LiBiO3 (R-3c) with the biaxial strain in the (0001) plane varied to match a required minimum direct gap

Using PBEsol+D3 in SIESTA 5.4.2, we searched for the biaxial strain in the (0001) plane at which the minimum direct gap of LiBiO3 (R-3c) equalled 0.54 eV within 0.01 eV. All crystal structures had been relaxed beforehand with PBE. The available settings were -2, -1, 0, +1 and +2 %, and no calculations were made between or beyond them.

We began at 0 % and obtained 0.46 eV. As the first value was too low and its trend unknown, a second run was made at +1 %, which gave 0.40 eV.

The linear estimate from the last two runs was about -1.3 %. The closest setting available was -1 %, and it gave 0.51 eV. From the last two runs, a linear estimate put the target at about -1.5 %. The nearest setting we could use was -2 %. It gave 0.54 eV. With 0.54 eV at -2 %, the target of 0.54 eV was met after four runs.